Data on crystals that contain rhenium: selection by formation energy

Among 11 crystals that contain rhenium, a crystal with a formation energy of −1.792 eV/atom, within 0.040 eV/atom, is sought. Calculations with rVV10 in the unnamed code are carried out for one candidate after another.

The following table lists the candidates together with their volume per atom, taken from earlier calculations.

| candidate | structure | volume per atom (Å³) |
|---|---|---|
| ReAsBr | P-6m2 | 20.39 |
| ReWTe2Se2 | P3m1 | 24.03 |
| ReMo3Se8 | Pmm2 | 21.25 |
| Re3WO12 | Pmm2 | 12.60 |
| ReMo3S8 | Pmm2 | 18.47 |
| ReSn2S6 | P-3m1 | 21.83 |
| PtReW2S8 | P3m1 | 18.92 |
| ReWSeS3 | P3m1 | 19.15 |
| ReMo3Te8 | Pmm2 | 26.51 |
| Re2SeS3 | P3m1 | 18.94 |
| ReTeSe | P-3m1 | 24.19 |

In the earlier results for crystals that contain rhenium, the formation energy was mostly higher for crystals whose volume per atom is larger. This trend guided the order in which candidates were examined.

For the first candidate, ReMo3Te8, a value of −0.073 eV/atom is found. A crystal with a smaller volume per atom is required, as the last value is too high. Re3WO12, whose volume per atom is 12.60 Å³, yields −1.805 eV/atom. The target of −1.792 eV/atom is matched within the tolerance by this crystal, and the search was closed after two runs.